Among 11 crystals that contain cobalt, one is sought whose mean nearest-neighbour distance lies within 0.010 Å of 2.555 Å. Each candidate is calculated in turn with PBEsol in VASP.

Known mean atomic mass of the candidates:

```
candidate           mean atomic mass (u)
Fe2Co3Ni3 (Pmc2_1)                    58
CoNiSn2 (P-3m1)                       89
CoNiRu2 (P-6m2)                       80
CoNi7SiGe7 (Cm)                       63
SrCaCo4As4 (C2/m)                     66
Fe3CoAu2 (P3m1)                      103
Ba2CoNiTe4 (P4mm)                    113
TaCoNiRu (Pmmm)                      100
TiAlCoAg (P4mm)                       60
MnCo2Si (Heusler)                     50
Co2NiSi6 (C2/c)                       38
```

Among crystals that contain cobalt, earlier calculations indicate that a higher mean atomic mass usually goes with a larger mean nearest-neighbour distance, and the search is guided accordingly.

The search starts with CoNiRu2, which gives 2.509 Å. Below target. Next: CoNiSn2, higher mean atomic mass (89 u). Result: 2.556 Å. The crystal sought has thus been found, and the search is complete.